Searching films with (10-10) faces for a given work function

The task is to find, among 8 films with (10-10) faces, one with a work function of 3.673 eV ± 0.030 eV. The candidates are calculated one after another with PBEsol in VASP.

Earlier calculations give the following values of mean nearest-neighbour distance for the candidates.

```
candidate          crystal structure                    film  mean nearest-neighbour distance (Å)
Mg(10-10)                        hcp                  16.5 Å                                3.123
TiS(10-10)                 NiAs type                   5.6 Å                                2.391
NbN(10-10)                 NiAs type                  10.3 Å                                2.150
Cu2SnBi(10-10)                     –  7 Å, Bi at the surface                                2.546
HfNb2CN2(10-10)                P-3m1                   5.5 Å                                2.030
SrAg4Sb2(10-10)                 R-3m                   5.4 Å                                2.804
Mg10CdPb(10-10)                P-62m                   9.5 Å                                2.970
Ta6Nb3P2N7(10-10)                  –  14 Å, P at the surface                                2.130
```

For films with (10-10) faces, earlier results suggest that a larger mean nearest-neighbour distance usually comes with a smaller work function, so the choice follows that trend.

The calculation for HfNb2CN2(10-10), the first candidate, gives a work function of 4.221 eV. The last value is too high. Choosing a larger mean nearest-neighbour distance leads to Cu2SnBi(10-10), with a mean nearest-neighbour distance of 2.546 Å, which gives 4.448 eV. The result for Cu2SnBi(10-10) does not follow the rule of thumb, since it is further from the target. The mean nearest-neighbour distance is only part of the picture, and the search goes on. A candidate with a larger mean nearest-neighbour distance should bring the value down. The next one is Mg(10-10), whose mean nearest-neighbour distance is 3.123 Å, and it gives 3.675 eV. Since this value is within the tolerance of the target, the crystal is the one sought, found after three runs.